This search covers 8 crystals that contain vanadium. The target is a density of states near the Fermi level of 0.841 states/eV per atom, with a tolerance of 0.030 states/eV per atom, and I calculate the candidates singly with r2SCAN+SOC in the unnamed code. I start from earlier calculations, which give the volume per atom for every candidate:

```json
[
  {"candidate": "Ti2V", "structure": "Cmcm", "volume per atom (Å³)": 15.8},
  {"candidate": "VMo3N4", "structure": "P-3m1", "volume per atom (Å³)": 9.7},
  {"candidate": "ZrVW2N2", "structure": "Amm2", "volume per atom (Å³)": 12.7},
  {"candidate": "V5Au", "structure": "Cmmm", "volume per atom (Å³)": 13.8},
  {"candidate": "V3MoSi2", "structure": "Fmm2", "volume per atom (Å³)": 13.5},
  {"candidate": "TaVC2", "structure": "P4/mmm", "volume per atom (Å³)": 10.2},
  {"candidate": "V3Au", "structure": "Pm-3n", "volume per atom (Å³)": 14.1},
  {"candidate": "V2W3C5", "structure": "P-6m2", "volume per atom (Å³)": 10.0}
]
```

For crystals that contain vanadium, the density of states near the Fermi level is mostly higher where the volume per atom is larger, according to earlier results. This guided my choice.

Starting with ZrVW2N2, I get 0.556 states/eV per atom for the density of states near the Fermi level. Since the result is too low, I moved to V3Au, whose volume per atom is larger at 14.1 Å³. The result is 1.624 states/eV per atom. From a linear estimate over the last two runs, the volume per atom should be about 13.1 Å³. The closest remaining candidate is V3MoSi2 at 13.5 Å³, which gives 0.973 states/eV per atom. After three runs, I have not found the crystal I was looking for. From the results so far and the rule behind the search, it should have a volume per atom between 12.7 Å³ and 13.5 Å³, but none of the candidates I have not yet tried falls in that range. The closest result was that of V3MoSi2, at 0.973 states/eV per atom.